Target: a maximum zone-centre phonon frequency without LO shift of 776.2 cm⁻¹, within 20.0 cm⁻¹, among 12 crystals that contain lithium. Candidates are calculated sequentially with r2SCAN in the unnamed code.

The volume per atom of each candidate is known from earlier calculations and is listed below.

\begin{tabular}{lr}
\hline
candidate & volume per atom (Å³) \\
\hline
LiCdAgSiS4 (I-4) & 21.3 \\
LiGaSeS (I2\_12\_12\_1) & 21.6 \\
Li4TiNb3 (Im-3m) & 15.3 \\
LiNbO3 (R-3) & 11.1 \\
LiAgB2C2 (P-3m1) & 8.8 \\
LiNbO3 (P4mm) & 12.6 \\
LiLaSi3 (I4mm) & 18.8 \\
LiCuBrCl (P3m1) & 21.5 \\
LiNbO2 (P6\_3/mmc) & 9.5 \\
Li2ZnGeTe2Se2 (P1) & 26.5 \\
KLiTa2O6 (R3) & 12.4 \\
LiTaSe3 (R3c) & 22.1 \\
\hline
\end{tabular}

Earlier results for crystals that contain lithium show that those with a larger volume per atom mostly have a lower maximum zone-centre phonon frequency without LO shift, and this guides the choice of the next candidate.

First, LiGaSeS is calculated, giving 360.8 cm⁻¹. The last result is short of the target, so the search moves to KLiTa2O6, which has a smaller volume per atom (12.4 Å³). It returns 950.2 cm⁻¹. A straight line through the last two results puts the target at a volume per atom of about 15.1 Å³. Of the remaining candidates, Li4TiNb3 comes closest (15.3 Å³), and it gives 478.0 cm⁻¹. Linear estimate for the volume per atom at the target: about 13.5 Å³. Nearest remaining candidate: LiNbO3 (P4mm), at 12.6 Å³, giving 776.1 cm⁻¹. This is the crystal the search was looking for, so it ends here.